## Screening crystals of space group I-4m2 for a target lattice thermal conductivity at 300 K

We looked for a crystal with a lattice thermal conductivity at 300 K of 9.5 W/(m K), give or take 1.0 W/(m K), among 12 crystals of space group I-4m2. Candidates were calculated one by one with PBEsol in VASP 6.6.1.

The table below lists the transverse speed of sound of each candidate, as found in earlier calculations.

| candidate | transverse speed of sound (km/s) |
|---|---|
| Mg3SeS2 | 2.6 |
| Cd3Te2S | 1.6 |
| Al2GaAs3 | 3.1 |
| Si2Sn | 3.3 |
| Ga3SbAs2 | 2.6 |
| Al3As2P | 3.6 |
| Mg2CdS3 | 2.4 |
| Al2GaSb3 | 2.5 |
| NbAlO4 | 3.9 |
| Al2GaN3 | 5.2 |
| Al2GaP3 | 4.0 |
| AlIn2As3 | 2.4 |

In earlier results for crystals of space group I-4m2, the ones with a higher transverse speed of sound have mostly had a higher lattice thermal conductivity at 300 K too. We use this to pick the next candidate.

First up is Al2GaN3. Its lattice thermal conductivity at 300 K comes out at 117.0 W/(m K). Too high. We move to a lower transverse speed of sound and try Cd3Te2S (1.6 km/s), which gives 3.7 W/(m K). That is too low, so next comes a crystal with a higher transverse speed of sound: Mg2CdS3, at 2.4 km/s. It gives 9.5 W/(m K). This is the crystal the search was after, found after three runs.